### Screening crystals that contain gold by their mean nearest-neighbour distance

We have 13 crystals that contain gold. We want one with a mean nearest-neighbour distance of 2.262 Å, give or take 0.010 Å. Each candidate is calculated separately with r2SCAN-L in VASP. The mean atomic mass does not need to be calculated. The table below gives it for every candidate.

```
candidate	mean atomic mass (u)
AuPd (P-3m1)	151.7
AuPt3 (Cmmm)	195.6
AuPd (R-3m)	151.7
AuSn (NiAs type)	157.8
ZrGaAu (half-Heusler)	119.3
TiAu4 (I4/m)	167.1
AuPd (Fd-3m)	151.7
AuBi (NiAs type)	203.0
AuPd2SnSb (P3m1)	130.1
AuSi (NiAs type)	112.5
AlAu2BSe4 (I-4)	93.5
AgAuPd2Sn (P3m1)	127.3
MgScAu2 (Heusler)	115.8
```

We can use earlier results for crystals that contain gold. In these, a higher mean atomic mass usually comes with a larger mean nearest-neighbour distance. So the mean atomic mass helps us choose. First we calculate ZrGaAu. The result is 2.720 Å. The value lies above the target. The next candidate should have a lower mean atomic mass. AlAu2BSe4 has 93.5 u, and it gives 2.266 Å. This is the crystal we were looking for. The search stops here.